**A crystal with the wanted electronic permittivity among crystals of two elements**

Goal: find which of 11 crystals of two elements has an electronic permittivity of 4.797, within 0.300. We calculate the electronic permittivity one candidate at a time with PBE+D3(BJ) in Quantum ESPRESSO. We take structures that were relaxed beforehand with PBEsol, not with the method of these calculations. Earlier calculations give the minimum direct gap for each candidate, listed in the table below.

```
candidate	structure	minimum direct gap (eV)
SiO2	P3_221	6.128
BP	zinc blende	3.427
GaP	zinc blende	1.885
BSb	zinc blende	2.698
SiC	zinc blende	4.556
Si3N4	Fd-3m	3.444
AlP	zinc blende	3.220
AlN	rock salt	5.658
NaCl	rock salt	5.202
AlN	zinc blende	4.113
Si3N4	P6_3/m	4.521
```

Earlier results for crystals of two elements show that those with a larger minimum direct gap mostly have a lower electronic permittivity. This guides the choice of candidates. We start with NaCl and get 2.547. Too low. We pick AlN (zinc blende) with a smaller minimum direct gap of 4.113 eV and obtain 4.595. This crystal fits 4.797, so the search closes after two runs.